A target Young's modulus among crystals of two elements

Which of 11 crystals of two elements has a Young's modulus of 108.75 GPa, within 10.00 GPa? Candidates are calculated one at a time with PBEsol in SIESTA.

From earlier runs, the formation energy of each candidate is as follows.

| candidate | structure | formation energy (eV/atom) |
|---|---|---|
| NbGe2 | I4/mmm | -0.3515 |
| HgTe | rock salt | -0.1453 |
| SnP | I4mm | -0.0638 |
| VRu | Imma | -0.2144 |
| RuSi | CsCl type | -0.7016 |
| TaB2 | P6/mmm | -0.7725 |
| TaMo | Cmmm | -0.1013 |
| TaW | CsCl type | -0.1009 |
| NaZn3 | Cu3Au type | 0.2285 |
| WSe3 | P-1 | -0.0529 |
| LaIn3 | Cu3Au type | -0.5095 |

Previous data on crystals of two elements link a higher formation energy to a lower Young's modulus in most cases, and that steers which candidate comes next.

1. TaMo is calculated first and gives 230.97 GPa.
2. With the value too high, NaZn3 comes next for its higher formation energy of 0.2285 eV/atom, and it gives 71.51 GPa.
3. Since this falls short, a candidate with a lower formation energy is chosen: WSe3 (-0.0529 eV/atom), which returns 81.30 GPa.
4. The result lies below the target, so the search moves to a lower formation energy. TaW, at -0.1009 eV/atom, gives 217.01 GPa.
5. Too high. Next is SnP, which has a higher formation energy (-0.0638 eV/atom), giving 94.27 GPa.

Search closed without a result. The target was 108.75 GPa, and from the completed runs and the search rule the formation energy needed falls between -0.1009 eV/atom and -0.0638 eV/atom. For the candidates still untried, every formation energy lies outside that range. SnP's result of 94.27 GPa came closest.